The target is a density of 9.495 g/cm³ for Hf2Ti2CN3 (R-3m), with a tolerance of 0.010 g/cm³. We vary the strain along [0001] under uniaxial stress and compute each setting with PBE in VASP. Runs are possible only at 0, +1.5, +3 and +4.5 %, and the search therefore stays within this set.

The first run, at +1.5 %, gives 9.573 g/cm³. The current value is too high. Since stretching a crystal usually lowers its density, the search moves to +4.5 %, which gives 9.425 g/cm³. The last two runs define a line that meets the target at roughly +3.1 %. We take the nearest setting, +3 %, and get 9.500 g/cm³. The value falls within the tolerance. We stop the search.